Searching crystals that contain tungsten for a target refractive index

Among 11 crystals that contain tungsten, we seek one with a refractive index of 2.19 within 0.02. The calculations use PBEsol as implemented in the unnamed code, one candidate at a time.

Known values of the minimum direct gap, from earlier calculations, are listed for each candidate in the table.

```json
[
  {"candidate": "WPb2O5 (C2/m)", "minimum direct gap (eV)": 3.11},
  {"candidate": "WTeO6 (R-3)", "minimum direct gap (eV)": 2.40},
  {"candidate": "Ca2ZnWO6 (I4/m)", "minimum direct gap (eV)": 3.03},
  {"candidate": "BaWS4 (I4_1/a)", "minimum direct gap (eV)": 1.46},
  {"candidate": "WN2 (P-6m2)", "minimum direct gap (eV)": 1.41},
  {"candidate": "Sr2ZnWO6 (I4/m)", "minimum direct gap (eV)": 3.23},
  {"candidate": "Ba2ZnWO6 (Fm-3m)", "minimum direct gap (eV)": 3.15},
  {"candidate": "ScInW2O8 (P-3m1)", "minimum direct gap (eV)": 3.30},
  {"candidate": "BaWO4 (I4_1/a)", "minimum direct gap (eV)": 4.75},
  {"candidate": "WSnO5 (Pmc2_1)", "minimum direct gap (eV)": 1.65},
  {"candidate": "Na2WO4 (spinel)", "minimum direct gap (eV)": 4.98}
]
```

The choice of candidates follows a trend in earlier results for crystals that contain tungsten. There, a larger minimum direct gap mostly comes with a lower refractive index. The search begins with Ca2ZnWO6. Its refractive index is 2.23. Since the value is above the target, we try Ba2ZnWO6, with a larger minimum direct gap of 3.15 eV. This gives 2.24. Against the rule of thumb, Ba2ZnWO6 increases the distance to the target. The minimum direct gap is thus not all that counts. Since the value is above the target, we try ScInW2O8, with a larger minimum direct gap of 3.30 eV. This gives 1.91. The value lies below the target, so we move to a smaller minimum direct gap. Sr2ZnWO6 has 3.23 eV and gives 2.20. With this result inside the tolerance, the search identifies this crystal and stops.